# Finding the biaxial strain in its plane at which PtTeSe (single layer) reaches a target film height

We look for the biaxial strain in its plane at which PtTeSe (single layer) has a film height of 12.865 Å. A difference of 0.010 Å is allowed. The runs use PBE+D3(BJ) in VASP. Only a fixed set of settings can be used. These are -0.5, 0, +0.5 and +1 %.

We begin with 0 % and obtain 12.760 Å. The result is too low, and one run cannot tell us which way to move. At +0.5 % we get 12.668 Å.

A straight line through the last two runs reaches the target at about −0.57 %. The nearest available setting is −0.5 %. It gives 12.860 Å. The result lies within the tolerance of the target value. We stop.

The following table collects the runs described above. The first run made is at the top.

\begin{tabular}{lr}
\hline
strain (\%) & height (Å) \\
\hline
0 & 12.760 \\
0.5 & 12.668 \\
-0.5 & 12.860 \\
\hline
\end{tabular}